Calculations with PBE in GPAW are used to find, among 12 crystals that contain mercury, a crystal whose density equals 5.66 g/cm³ to within 0.20 g/cm³. Only one candidate is calculated at a time.

The table below summarizes the mean atomic mass of each candidate, which does not need to be calculated.

\begin{tabular}{lrr}
\hline
candidate & structure & mean atomic mass (u) \\
\hline
ZnHgTeSe & P3m1 & 118.14 \\
MnCuHg2 & P4/mmm & 129.92 \\
Al2HgS4 & I-4 & 54.68 \\
HgPSe2 & R-3m & 97.38 \\
In2HgSe4 & I-4 & 106.59 \\
ZnHgBiCl & P3m1 & 127.60 \\
Zn7Hg2Te6S3 & Cm & 95.59 \\
Hg2TeSe & R-3m & 151.94 \\
HgSe & P3\_221 & 139.78 \\
Au2HgSiTe4 & I-42m & 141.63 \\
Zn2HgSn3P6 & P-4m2 & 72.78 \\
Hg3Bi2 & Pn-3m & 203.95 \\
\hline
\end{tabular}

Earlier results for crystals that contain mercury show that those with a higher mean atomic mass mostly have a higher density. This was used to guide the choice of candidates.

A first calculation is performed for MnCuHg2 and yields a density of 12.25 g/cm³. This result is too high, so a crystal with a lower mean atomic mass is taken next: Al2HgS4, with a mean atomic mass of 54.68 u. It gives 3.87 g/cm³. Assuming a linear relation between the last two points, the target corresponds to a mean atomic mass of roughly 70.75 u. Among the candidates left, Zn2HgSn3P6 is closest at 72.78 u, and it yields 4.99 g/cm³. From a linear estimate, a mean atomic mass of about 83.61 u is expected to give the target. The calculation is therefore performed for Zn7Hg2Te6S3 (95.59 u), the closest remaining candidate, giving 5.75 g/cm³. This is within the tolerance of the target, 5.66 g/cm³, and this crystal is therefore identified as the one sought. The search ended after four runs.